The aim is to identify one of 10 crystals of space group P4_2/n that contain boron with a net spin moment per atom of 0.55 μB, accurate to 0.03 μB, and PBE+U calculations in VASP 6.6.1 are carried out candidate by candidate. The table below lists the volume per atom of each candidate, taken from earlier calculations.

| candidate | volume per atom (Å³) |
|---|---|
| EuRe4B4 | 13.20 |
| EuIr4B4 | 13.17 |
| GdFe4B4 | 10.33 |
| EuOs4B4 | 12.98 |
| EuPd4B4 | 13.62 |
| GdIr4B4 | 13.00 |
| GdOs4B4 | 12.81 |
| GdRu4B4 | 12.50 |
| EuFe4B4 | 10.55 |
| EuMn4B4 | 11.16 |

Among crystals of space group P4_2/n that contain boron, earlier results indicate that a larger volume per atom mostly goes together with a larger net spin moment per atom, which served as a guide in selecting the next candidate. The first calculation, for EuRe4B4, returns 0.78 μB. The value lies above the target, which points to a candidate whose volume per atom is smaller. For GdRu4B4, with 12.50 Å³, the result is 0.77 μB. Too high a result leads next to EuFe4B4, whose volume per atom of 10.55 Å³ is smaller, and the calculation gives 0.55 μB. This crystal is therefore the one that was sought, and the search ended there.